Selecting one of the crystals of space group R-3m by its effective electron mass

Target: an effective electron mass of 0.234 mₑ, within 0.010 mₑ, among 8 crystals of space group R-3m. Method: r2SCAN+rVV10 in VASP, one candidate per run. The geometries come from a prior relaxation with PBEsol, a method other than the one used for the properties. For each candidate, the table lists the band gap obtained in earlier calculations.

```
candidate	band gap (eV)
YGaN2	1.98
YAlN2	1.10
KAsS2	1.29
SiGe5N8	2.65
ScAlN2	1.18
Ba3Mn2O8	1.60
CaPbF4	4.92
MgZnSe2	0.85
```

A guide for the search comes from earlier results for crystals of space group R-3m. Within this group, a larger band gap mostly goes with a larger effective electron mass.

The first run is for Ba3Mn2O8 and gives 1.681 mₑ. Since the value is too high, the next crystal should have a smaller band gap. The choice is YAlN2, at 1.10 eV, and it yields 0.333 mₑ. The result lies above the target, which points to a smaller band gap. The next candidate is MgZnSe2, with 0.85 eV, and it gives 0.235 mₑ. That is within the tolerance, so this is the crystal the search was meant to find.